How the lattice parameter a of Ge (diamond) responds to share of Ge replaced by Si

The aim is to find the share of Ge replaced by Si at which the lattice parameter a of Ge (diamond) reaches 5.46 Å, within 0.01 Å. Calculations with AM05 in SIESTA answer this. Calculations could be carried out at 0, 25, 50, 87.5 and 100 % and at no other settings.

A first calculation at 0 % returns 5.74 Å.

Since the first setting lies at one end of the range, a result that is too high leaves only one side open. The search moves to 50 %. This run gives 5.58 Å.

The last two runs suggest, on a straight line, a setting of about 88 %. The closest available choice is 87.5 %, which gives 5.49 Å.

The result moved toward the target but fell short. We continue to 100 %. This gives 5.46 Å.

The tolerance is met, and the search stops after four runs.